We want to find which of 9 crystals that contain carbon has a formation energy of −0.6943 eV/atom, within 0.0700 eV/atom. We calculate the formation energy for one candidate at a time with r2SCAN in the unnamed plane-wave code. From earlier calculations, I already know the volume per atom of every candidate:

```
candidate         volume per atom (Å³)
Ti3SiCN3 (P4mm)                   9.28
TaGeSnC (Pmm2)                   19.52
Nb2Si2CN (P4mm)                  11.55
HfNbSiC (P4/mmm)                 14.93
SiSn2C (P2_1/m)                  21.30
Ti2VC2N (I4mm)                    9.50
NbVCS (R3m)                      12.77
ZrTa5C6 (P-3m1)                  11.39
CO2 (I-42d)                       7.56
```

For crystals that contain carbon, earlier results link a larger volume per atom to a higher formation energy in most cases, and this guides the choice. Our first calculation treats Ti3SiCN3 and gives a formation energy of −1.2294 eV/atom. With the result below the target, we turn to a larger volume per atom. The candidate NbVCS has a volume per atom of 12.77 Å³ and gives −0.8621 eV/atom. A straight line through the last two results places the target at a volume per atom of about 14.36 Å³. Of the remaining candidates, HfNbSiC comes closest (14.93 Å³), and it gives −0.1728 eV/atom. The search toward the target of −0.6943 eV/atom ends without a match. Based on the results and the rule I follow, the volume per atom should lie between 12.77 Å³ and 14.93 Å³, but none of the candidates I have not yet tried falls there. The closest value belongs to NbVCS: −0.8621 eV/atom.